The aim here is to identify, among 14 crystals that contain niobium, a crystal whose shear modulus equals 148.92 GPa within 6.00 GPa. Candidates are calculated one after another with PET-OMAD-S in UPET. The table below lists the formation energy of each candidate, taken from earlier calculations.

```
candidate            formation energy (eV/atom)
NbWSiGe (Pmm2)                           -0.197
Ti2NbW3N6 (P3m1)                         -0.975
TiNbCN (I-4m2)                           -1.228
Nb4Si3C (Pm-3m)                          -0.113
NbWMo2 (F-43m)                           -0.055
NbSbAs2I2 (Imm2)                         -0.180
TaNbW2 (P4/mmm)                          -0.046
NbVN2 (P-62m)                            -1.328
Ta5NbC3N3 (Amm2)                         -0.795
NbW3Si7Ge (I4mm)                         -0.420
Hf2NbCN2 (P3m1)                          -1.497
Ti2TaNbAl4 (I4/mmm)                      -0.326
Nb3C2N (P6_322)                          -0.851
ZrNbB4 (P6/mmm)                          -0.946
```

Previous results for crystals that contain niobium indicate that the shear modulus is mostly lower where the formation energy is higher. This relation informs the selection. For ZrNbB4, the first candidate, the calculation yields 198.58 GPa. The result lies above the target. A candidate with a higher formation energy is therefore selected, namely NbW3Si7Ge, at -0.420 eV/atom, and its calculation yields 152.56 GPa. This crystal thus satisfies the criterion, and the search ends here.